**Finding a target Debye temperature among crystals that contain tin**

Our goal is a Debye temperature of 147.61 K, within 10.00 K, among 11 crystals that contain tin. We run PBEsol in VASP on one candidate at a time. Earlier calculations give the volume per atom for each of the candidates, as listed below.

| candidate | structure | volume per atom (Å³) |
|---|---|---|
| Cu3Ag3Sn2 | P-6m2 | 16.1 |
| Al3Sn | Cmmm | 19.2 |
| SiGe2SnO8 | P2/m | 9.7 |
| LaSnPb2 | P4/mmm | 28.2 |
| LiAlSn | half-Heusler | 21.7 |
| Si4GeSn | Imm2 | 22.6 |
| SrSnP | P4/nmm | 27.7 |
| GeSnSe4 | I-4 | 28.6 |
| Zn2GeSnO6 | C2/m | 11.5 |
| In2Sn | antifluorite | 29.9 |
| Cd2SnS3 | P-3m1 | 21.0 |

Earlier results for crystals that contain tin show that those with a larger volume per atom mostly have a lower Debye temperature. We use this to guide the choice.

1. The search begins with SiGe2SnO8. Its Debye temperature is 717.32 K.
2. That is too high, so we move to a crystal with a larger volume per atom: In2Sn, at 29.9 Å³. It gives 120.16 K.
3. A linear estimate from the last two results points to a volume per atom of roughly 29.0 Å³. The closest candidate left is GeSnSe4, at 28.6 Å³, which gives 147.99 K.

This is the one we were looking for, found after three runs.